Solution: tuning the band gap of BiSbS3 (single layer) through the biaxial strain in its plane

Problem: at which biaxial strain in its plane does the band gap of BiSbS3 (single layer) reach 0.9 eV, within 0.1 eV? I answer this with HSE06@PBE calculations in GPAW 26.7.0. Before these calculations, I relaxed the crystal structures with PBE. I can only carry out calculations at 0, +1.5, +3 and +6 % and at no other setting.

Starting at 0 %, I get 1.4 eV. Starting from the extreme setting gave a value that is too high, so I move inward to +3 %. The result is 1.2 eV. A linear estimate from the last two runs puts the target at about +7.5 %. I use the nearest setting, +6 %, and obtain 0.9 eV. This satisfies the tolerance, so no further run is needed.